We want the strain along [1-100] under uniaxial stress at which Zr3GaMo3Sn (R3) has a volume per atom of 17.52 Å³. A deviation of up to 0.01 Å³ is acceptable. The calculations use LDA in CP2K. Only the settings 0, +0.75, +1.5 and +2.25 % are open to us.

The first run, at +2.25 %, gives 17.61 Å³. At this point the value is too high. A known fact helps here: stretching a crystal usually gives it more volume. It points the search toward +1.5 %. The value for +1.5 % is 17.57 Å³. A linear estimate from the last two runs points to about +0.56 %. The closest setting we can use is +0.75 %. The result there is 17.53 Å³. The result is close enough to 17.52 Å³. The search is complete after three runs.

The table lists every run described above, in the order in which it was made.

```
strain (%)  volume per atom (Å³)
2.25                       17.61
1.5                        17.57
0.75                       17.53
```